This entry records a search for the biaxial strain in the (001) plane at which V3B2 (P4/mbm) has an in-plane stress of 4.5 GPa, to within 0.9 GPa. All runs use vdW-DF3-opt2 in Quantum ESPRESSO. Only the settings -1.6, -0.8, +0.8 and +1.6 % were available for the calculations.

Starting at +1.6 %, the calculation yielded 8.5 GPa. Given that more stretching needs more tensile stress, a value that is too high indicates on which side the next setting should lie. Accordingly, +0.8 % was chosen and gave 4.4 GPa. The result agrees with the target of 4.5 GPa within the tolerance, so no further runs are needed. The search took two runs. Interpolation between the runs places exactly 4.5 GPa near +0.820 %.